At which share of Al replaced by In does the maximum lasting d-shell moment of AlFeCo2 (Heusler) reach 2.567 μB, within 0.008 μB? This is answered here by calculations with PBEsol+DMFT in w2dynamics. The crystal structures had been relaxed with r2SCAN before these calculations. DMFT describes the paramagnet at 600 K. For reference, the available settings are 0, 33.3, 66.7 and 100 %, and no others.

At 100 %, the first calculation yields 2.652 μB.

A value above the target at the outermost setting leaves settings on one side only. The next, 66.7 %, yields 2.637 μB.

Since the change was in the right direction but too small, we continue to 33.3 %, which yields 2.590 μB.

The value moved toward the target but did not reach it. Going further, to 0 %, gives 2.548 μB.

Neither 0 % nor 33.3 % gives a result within the tolerance, although the target of 2.567 μB lies between them and they are neighbours. The closer of the two is 0 %, at 2.548 μB. Linear interpolation puts the target at about 15 %.